### Target elastic constant C44: a search through crystals with the spinel structure

Target: an elastic constant C44 of 109 GPa, within 6 GPa. Candidates: 13 crystals with the spinel structure. Each is calculated in turn with r2SCAN in VASP.

The following table gives the mean nearest-neighbour distance of the candidates. These values come from earlier calculations.

| candidate | mean nearest-neighbour distance (Å) |
|---|---|
| In2CdSe4 | 2.69 |
| Zr2SiN4 | 1.94 |
| MgGa2O4 | 1.98 |
| Y2CdSe4 | 2.73 |
| Cr2CdSe4 | 2.56 |
| HgAl2Se4 | 2.58 |
| Mg2SnO4 | 2.00 |
| Ge2SiN4 | 1.85 |
| MgAl2O4 | 1.92 |
| Hf2SiN4 | 1.93 |
| SiSn2N4 | 1.92 |
| Mg2SiO4 | 1.78 |
| Al2CdSe4 | 2.58 |

Among crystals with the spinel structure, a larger mean nearest-neighbour distance mostly goes with a lower elastic constant C44. Earlier results show this. The search uses it as a guide.

SiSn2N4 is calculated first. It gives 184 GPa. The last result is too high. A crystal with a larger mean nearest-neighbour distance is next. This is Cr2CdSe4, with a mean nearest-neighbour distance of 2.56 Å. It gives 37 GPa. Since the value is too low, Mg2SnO4 follows. Its mean nearest-neighbour distance of 2.00 Å is smaller. The calculation gives 108 GPa. The condition is fulfilled by this crystal. No further candidates are examined.